Which shear strain between [1-100] and [11-20] gives GaIn2P3 (P3m1) the minimum direct gap we want?

We want to know at which shear strain between [1-100] and [11-20] the minimum direct gap of GaIn2P3 (P3m1) comes to 0.459 eV, allowing 0.006 eV either way. PBEsol calculations in VASP 6.6.1 will tell us. The settings you can choose from are 0, +1.2, +2.4 and +3.6 %, and nothing in between can be run.

The first run, at 0 %, gives 0.535 eV. Our first run sat at the end of the range of settings, and its value came out too high. Only settings on one side remain, so we try +2.4 % next, which gives 0.458 eV. This lies within the tolerance of the target, so no further runs are needed. By interpolation, the setting for exactly 0.459 eV is about +2.37 %.